# The share of Pb replaced by Sn that gives CsPbI3 (Pnma) a chosen formation energy

For CsPbI3 (Pnma), the formation energy depends on share of Pb replaced by Sn. The aim is a value of -1.110 eV/atom, within 0.004 eV/atom. The calculations are done with PBE in VASP. The settings at which a calculation may be performed are restricted to 0, 25, 50, 75 and 100 %.

The first run is at 0 %. It gives -1.167 eV/atom. The first value was too low. It came from a setting at the end of the range. Every other setting lies on the same side. We try 50 % and get -1.124 eV/atom. A linear estimate puts the target near 66 %. The nearest setting available is 75 %. There the result is -1.102 eV/atom. The available settings cannot reach -1.110 eV/atom. The target lies between the results of the neighbours 50 % and 75 %. Each result is outside the tolerance. The nearer one belongs to 75 %: -1.102 eV/atom. On a straight line, the target would be reached at about 66 %.